Picking a crystal with a set formation energy from crystals that contain selenium

Which of these 8 crystals that contain selenium has a formation energy of −0.498 eV/atom, give or take 0.040 eV/atom? One candidate at a time, PBEsol calculations in the unnamed code answer that.

Each candidate's mean atomic mass is already available and listed here.

| candidate | structure | mean atomic mass (u) |
|---|---|---|
| CdPbTeSe | R3m | 131.55 |
| V2AlGaSe8 | C2 | 69.20 |
| Sr6SeCN2 | P4/mmm | 64.47 |
| Mg6Se5S | P-62m | 47.73 |
| Ca3Zn2CdSe3S3 | P31m | 58.04 |
| Fe2Te3Se | Pm | 95.58 |
| Ca2MgSe3 | Cc | 56.90 |
| Zn2TeSe | Cm | 84.33 |

To pick the next candidate, it helps that earlier results for crystals that contain selenium show the formation energy mostly rising with the mean atomic mass: a higher mean atomic mass tends to mean a higher formation energy. A first run on Fe2Te3Se yields −0.279 eV/atom. To bring the value down, Zn2TeSe is next, as its mean atomic mass is lower (84.33 u). The result is −0.519 eV/atom. With that, the search is over, since this crystal meets the target within tolerance.